I looked for one of 10 crystals of four elements with a minimum direct gap of 6.491 eV within 0.200 eV, calculating the candidates one by one with HSEsol in VASP. I should mention that the crystal structures were relaxed beforehand with r2SCAN, not with the method used here. For guidance, the table below gives the known mean atomic mass of each candidate.

| candidate | structure | mean atomic mass (u) |
|---|---|---|
| Sc2SiGeO7 | Cm | 28 |
| LaZnAuSb2 | P3m1 | 129 |
| ScGa2InN4 | P4mm | 44 |
| Ba2TaGaO6 | Fm-3m | 62 |
| ZrTiPb2O6 | Pmm2 | 65 |
| Sr2TiSnO6 | Fm-3m | 44 |
| ZnAlAsS | R3m | 50 |
| ZnBeTeS | R3m | 59 |
| AlIn2Sb2As | I-4m2 | 96 |
| WSiSn2O8 | R3m | 48 |

I chose candidates with one trend in mind: in earlier results for crystals of four elements, those with a higher mean atomic mass tend to have a smaller minimum direct gap.

First up was WSiSn2O8, at 3.409 eV. That is too low, so the next candidate had a lower mean atomic mass: Sc2SiGeO7, at 28 u. It gave 6.557 eV. So this is the crystal in question, and the search ended after two runs.